For GaN (wurtzite), I look for the pressure that brings the mean nearest-neighbour distance to 1.9197 Å, with a tolerance of 0.0020 Å. Each run is a PET-OMAD-S calculation in UPET 0.3.1. For this question, I am limited to 0, 4, 8 and 12 GPa.

I start with a run at 12 GPa and obtain 1.9092 Å. My result is too low at this point. Since pressure usually brings the atoms closer together, the next setting should be 8 GPa. It gives 1.9205 Å. This result lies within the tolerance of the target value, so no further run is needed. An interpolation between the runs suggests that exactly 1.9197 Å corresponds to about 8.28 GPa.